This entry searches 13 crystals of two elements for one with a maximum zone-centre phonon frequency without LO shift of 478 cm⁻¹, allowing 20 cm⁻¹. I calculate candidates in turn with rVV10, using the unnamed plane-wave code. The candidates and their known mean atomic masses are:

\begin{tabular}{lrr}
\hline
candidate & structure & mean atomic mass (u) \\
\hline
PbSe & P4/nmm & 143.09 \\
NiO2 & CdI2 type & 30.23 \\
In2Se3 & Cmc2\_1 & 93.31 \\
MnCl2 & R-3m & 41.95 \\
YBr & P-3m1 & 84.41 \\
ReTe2 & P6\_3/mmc & 147.14 \\
CoCl3 & P3\_212 & 41.32 \\
TiTe2 & CdI2 type & 101.02 \\
GaSe & P6\_3/mmc & 74.35 \\
WSe2 & P6\_3/mmc & 113.93 \\
Si7C9 & Pmm2 & 19.04 \\
GaTe & C2/m & 98.66 \\
CoCl2 & CdI2 type & 43.28 \\
\hline
\end{tabular}

For crystals of two elements, earlier results suggest that a higher mean atomic mass mostly goes with a lower maximum zone-centre phonon frequency without LO shift, and the choice of candidates follows this.

1. The calculation for CoCl2, the first candidate, gives 249 cm⁻¹.
2. Below target. The next choice is NiO2, with a lower mean atomic mass of 30.23 u, giving 617 cm⁻¹.
3. A straight line through the last two results puts the target at a mean atomic mass of about 35.16 u. Of those left, CoCl3 comes nearest (41.32 u). It gives 348 cm⁻¹.

Summary after three runs: the search found no crystal. With 478 cm⁻¹ as the target, the search rule and the results in hand place the wanted mean atomic mass between 30.23 u and 41.32 u, and no remaining candidate has a value there. The closest result was 348 cm⁻¹, for CoCl3.